Calculations with PET-OMat-S in UPET 0.3.1 are used to find the biaxial strain in the (0001) plane that gives TiNb3C2N2 (P3m1) a volume per atom of 11.09 Å³, with a tolerance of 0.01 Å³. Runs are available at -0.5, 0, +0.5 and +1 % and at no intermediate or further settings.

The first run, at 0 %, gives 11.18 Å³. So far the result is too high. From physics, stretching a crystal usually gives it more volume. Accordingly, -0.5 % was run next, and it gave 11.10 Å³. This is sufficiently close to the target of 11.09 Å³, so the search ends after two runs.